At which pressure does the mean nearest-neighbour distance of Bi5Sb3 (R3m) come to 2.990 Å, within 0.002 Å? Calculations with r2SCAN+rVV10 in the unnamed code answer this. Results are available for 0, 1.5, 3 and 4.5 GPa, and nowhere in between.

Starting at 0 GPa gives a value of 3.002 Å. It is known that pressure usually brings the atoms closer together. With the current value too high, the next setting is 3 GPa, and it gives 2.980 Å. A linear estimate from the previous two runs gives about 1.6 GPa. Next comes 1.5 GPa, the nearest available setting, with 2.990 Å. This is within the tolerance, so the search ends here.